We look for an elastic constant C12 of 104.63 GPa, within 1.00 GPa, among 8 crystals that contain silver. Each candidate gets its own PBEsol calculation in the unnamed code. Below are the candidates with their formation energy, taken from earlier calculations.

```
candidate	formation energy (eV/atom)
Sc2AgAuO4 (P-6m2)	-2.2928
TiGa2Ag (P-6m2)	-0.2438
AlAg7 (Fm-3m)	-0.0515
AlAgTe2 (P3m1)	-0.2089
InAg5 (R32)	-0.0544
La2Ag17 (R-3m)	-0.0918
AlCuAg (half-Heusler)	0.1026
TiCoAg2 (P4mm)	-0.0348
```

For crystals that contain silver, formation energy and elastic constant C12 mostly rise together in earlier results. A higher formation energy thus points to a higher elastic constant C12. This rule is limited to crystals that contain silver.

First comes TiCoAg2. The calculated elastic constant C12 is 111.07 GPa. The result is above the target, so we pick a crystal with a lower formation energy. This is TiGa2Ag, with -0.2438 eV/atom. It yields 72.01 GPa. Drawing a straight line through the last two points gives a formation energy near -0.0693 eV/atom. InAg5, at -0.0544 eV/atom, is the nearest remaining choice. It yields 104.08 GPa. This crystal is the one we were looking for. The search ends after three runs.